Crystals that contain selenium: a search by minimum direct gap

Goal: a minimum direct gap of 0.7 eV, within 0.1 eV. Candidates: 15 crystals that contain selenium. Method: GLLB-SC in GPAW, one candidate per run. The crystal structures were relaxed beforehand with a different method, r2SCAN.

Each candidate's mean atomic mass is known in advance. It is given below.

```
candidate    structure  mean atomic mass (u)
Na2SeO4           Cmcm                 26.99
Ge4Te3Se          C2/m                 94.04
KGaSe2           I-42d                 66.69
Zn3SeS2           Imm2                 56.54
Zn4Te2SeS        P-42m                 78.47
CuSbSe2           Pnma                 85.81
Ge2Bi2Se5           Cm                106.45
ZnSe       zinc blende                 72.18
ZnCdSe2            R3m                 83.93
SiSe2           P6_222                 62.01
ScTlSe2           R-3m                101.82
Ba5Se4S           Immm                103.46
Cd4SeS3           Pmm2                 78.10
Zn4TeSe2S         P3m1                 72.39
Al2Se3              R3                 58.18
```

Earlier results for crystals that contain selenium help here. In these, the minimum direct gap is mostly smaller when the mean atomic mass is higher.

1. CuSbSe2 is calculated first. Its minimum direct gap is 1.5 eV.
2. The value is too high. A higher mean atomic mass should help, so we try Ge4Te3Se (94.04 u). It gives 0.7 eV.

The result meets 0.7 eV. This is the crystal we sought, found after two runs.